This memo tracks a search: for NaCl (rock salt), what pressure brings the change in volume per atom to −3.412 % within 0.400 %? Each run uses PBE in CP2K. The choice is restricted to the settings we can actually run, which are 1, 2, 3 and 4 GPa.

Our first run is at 4 GPa. It comes out at −11.337 %.

Too low at the very first setting, which was already at the edge of the range. So the search can only continue on one side, and 3 GPa is the next stop. It returns −9.083 %.

A linear estimate from the last two points puts the target near 0.5 GPa, so we run the closest setting, 1 GPa, and get −3.549 %.

The search ends here, since this is within the tolerance. Total: three runs.